### Which of the crystals of space group C2/m has the density of states near the Fermi level I was after

I wanted to find, among 12 crystals of space group C2/m, one with a density of states near the Fermi level of 0.280 states/eV per atom give or take 0.020 states/eV per atom. Each candidate was calculated in turn with SCAN in VASP. Before these calculations, the geometries had already been relaxed with PBE.

These are the candidates and their mean atomic mass, which I already had.

```
candidate  mean atomic mass (u)
TiTaAl6                   48.84
Si3Sn                     50.74
W2MoSi6                   70.24
Ta3Nb2C5                  78.87
AlBP2                     24.93
Ta4Nb2N3                 105.74
FeCo2S4                   43.14
Ta4Ge3                   134.53
Sc5PN4                    31.18
FeCo2Te4                  97.73
Nb2Mo4N3                  67.96
Cu5Pd                     70.69
```

Earlier results for crystals of space group C2/m suggest that the density of states near the Fermi level is mostly higher when the mean atomic mass is higher. That guided my choice. The first run, on Ta3Nb2C5, gives 0.321 states/eV per atom. Since the value is too high, the next choice is Cu5Pd, whose mean atomic mass is lower at 70.69 u. The result is 0.291 states/eV per atom. This crystal is the one I was searching for.